For Mn2HgSn (Pmmm), the aim is a mean nearest-neighbour distance of 2.9139 Å, within 0.0050 Å, and the quantity to be varied is the biaxial strain in the (100) plane. The calculations were carried out at the MACE-MPA-0 level in MACE. Calculations are, however, available only at 0, +1.5, +3 and +4.5 %, so the answer must be drawn from these settings alone.

The first run, at +1.5 %, gives 2.9057 Å. Because stretching a crystal usually moves its atoms apart, a value that is too low indicates which side of the range to explore. The next run, at +3 %, yields 2.9291 Å. Although the target of 2.9139 Å is bracketed by the results for +1.5 % and +3 %, two neighbouring settings, it is not matched within the tolerance by either. The best available is +1.5 %, at 2.9057 Å. A linear estimate places the target at about +2.0 %.